Target: a formation energy of -0.4684 eV/atom ± 0.0500 eV/atom, sought among 13 crystals that contain molybdenum. Each candidate is a separate PBEsol calculation in VASP 6.6.1. For reference, the mean atomic mass of every candidate is given below.

| candidate | structure | mean atomic mass (u) |
|---|---|---|
| W2MoSi4Ge2 | Cm | 80.1 |
| Ta2VMo3 | P4/mmm | 116.8 |
| Mo6PbS8 | R-3 | 69.3 |
| CuMo | P4/nmm | 79.7 |
| HfNbW2Mo4 | P4/mmm | 127.9 |
| Ba2TiMoO6 | Fm-3m | 51.4 |
| CrMoN3F3 | Cm | 30.9 |
| HfTi2MoSi4 | Pmm2 | 60.3 |
| Ti3Al8Mo | Imm2 | 38.0 |
| TiCo4Mo | F-43m | 63.3 |
| Nb7MoN8 | Pmm2 | 53.6 |
| Cr3WMo2N6 | Cm | 51.3 |
| W3Mo2Si10 | C2/m | 68.3 |

For crystals that contain molybdenum, earlier results link a higher mean atomic mass to a higher formation energy in most cases, so candidates were chosen with this in mind. A first calculation for CuMo returns 0.2494 eV/atom. The value is above the target, so Nb7MoN8 is chosen for its lower mean atomic mass of 53.6 u. Its result is -1.2453 eV/atom. Taking the last two results as points on a straight line places the target at a mean atomic mass near 67.2 u. With 68.3 u, W3Mo2Si10 is the nearest remaining candidate. It gives -0.5107 eV/atom. The result lies within the tolerance, which makes this the crystal being looked for.